### Finding the pressure that gives TiCu (P4/nmm) a desired maximum zone-centre phonon frequency without LO shift

This section seeks the pressure at which TiCu (P4/nmm) attains a maximum zone-centre phonon frequency without LO shift of 300 cm⁻¹, to within 2 cm⁻¹, using EAM as implemented in LAMMPS. Calculations are available only at 0, 2, 4, 6 and 8 GPa, so the answer can be given only in terms of these settings.

The first setting tried is 0 GPa, which gives 267 cm⁻¹.

With the first run at one end of the range producing a value that was too low, only settings lying on one side were left to examine. Of these, 2 GPa came next, and the result was 276 cm⁻¹.

A linear estimate from the two latest runs gives about 7.3 GPa for the target, and the nearest available setting, 8 GPa, produces 300 cm⁻¹.

Since this agrees with the target of 300 cm⁻¹ within the tolerance, no further runs are needed.